Sifting through crystals of space group I4/mmm in pursuit of a given mean nearest-neighbour distance

The task is to find, among 10 crystals of space group I4/mmm, one with a mean nearest-neighbour distance of 2.372 Å, give or take 0.030 Å. Candidates are calculated one by one with PET-MAD-S 1.6 in UPET. Each candidate comes with a known mean atomic mass, listed here:

| candidate | mean atomic mass (u) |
|---|---|
| Nb2O5 | 37.97 |
| TiAl4Cu | 36.56 |
| LaRu2P2 | 80.60 |
| TaV6 | 69.51 |
| Zn3Br4F2 | 61.53 |
| NbRu2 | 98.35 |
| Mg3Br4F2 | 47.84 |
| LaRu2Si2 | 79.44 |
| Y2Sc2BN5 | 34.86 |
| SrFe2P2 | 52.25 |

Previous results for crystals of space group I4/mmm suggest a useful rule: where the mean atomic mass is higher, the mean nearest-neighbour distance is mostly larger too. The search makes use of this. The first candidate is Y2Sc2BN5, with a mean nearest-neighbour distance of 1.939 Å. The result falls short, pointing to a crystal with a higher mean atomic mass. We take TaV6, at 69.51 u, and obtain 2.621 Å. A straight line through the last two results puts the target at a mean atomic mass of about 56.86 u. The nearest of the remaining candidates is SrFe2P2, at 52.25 u, and it gives 2.387 Å. With that result, the search has found its crystal, after three runs.